The question is which of 10 crystals of space group Cmcm has a minimum direct gap of 6.57 eV, within 0.20 eV. The minimum direct gap is calculated with LDA in VASP, one candidate at a time. Before these calculations, each structure was relaxed with r2SCAN.

Already known for all of them, the mean atomic mass is shown in the following table.

```
candidate  mean atomic mass (u)
CsAgCl2                    77.9
CdSO4                      34.7
CaSO4                      22.7
NaMgF3                     20.9
BiPO4                      50.7
SrO2                       39.9
InI                       120.9
BaSO4                      38.9
Y2HfO5                     54.5
MgSO4                      20.1
```

Within crystals of space group Cmcm, previous results suggest that a higher mean atomic mass usually comes with a smaller minimum direct gap, so the mean atomic mass serves as a guide.

1. The calculation for CsAgCl2, the first candidate, yields a minimum direct gap of 2.43 eV.
2. As the result is too low, the search moves to a lower mean atomic mass and takes NaMgF3 (20.9 u), which comes out at 6.64 eV.

The result lies within the allowed deviation from the target, and this crystal ends the search.